Candidates from sheets that contain bismuth with a target effective hole mass

Which of 9 sheets that contain bismuth has an effective hole mass of 0.470 mₑ, within 0.010 mₑ? The effective hole mass is calculated for one candidate at a time with rVV10 in the unnamed plane-wave code. Earlier calculations give the minimum direct gap of each candidate:

| candidate | form | minimum direct gap (eV) |
|---|---|---|
| ScBiSb2Te6 | single layer | 1.1 |
| GeBiTe3 | 2 layers | 0.7 |
| Bi3SbTe6 | single layer | 1.1 |
| Bi2Te3 | 3 layers | 0.4 |
| BiSbTeSe2 | single layer | 1.1 |
| SnBiSbTe4 | single layer | 0.8 |
| Bi3SbTe5Se | 2 layers | 0.5 |
| GeBi2Te4 | 2 layers | 0.6 |
| SiBiTe3 | 2 layers | 1.1 |

The choice follows a trend seen in earlier results for sheets that contain bismuth: where the minimum direct gap is larger, the effective hole mass is mostly larger.

Run 1 is Bi2Te3. Its effective hole mass is 0.298 mₑ. Since the value is below the target, a candidate with a larger minimum direct gap follows: GeBiTe3, at 0.7 eV. Result: 0.464 mₑ. It matches the target of 0.470 mₑ. Search complete after two runs.